Controlling the transverse strain of In3Sb2P (Imm2) through the strain along [100] under uniaxial stress

Calculations with PBEsol in GPAW were used to establish the strain along [100] under uniaxial stress at which In3Sb2P (Imm2) attained a transverse strain of 0.23 %, with a tolerance of 0.04 %. The grid of settings comprised -1.5, -0.75, +0.75 and +1.5 % only.

The search began at +1.5 %, where the value was -0.42 %.

The value obtained so far was too low. Since a crystal that is stretched in one direction usually shrinks across it, the next run used +0.75 %, which gave -0.21 %.

A straight line through the last two runs reached the target at about -0.82 %. The nearest available setting was -0.75 %, which gave 0.21 %.

This was within the tolerance, and the search ended.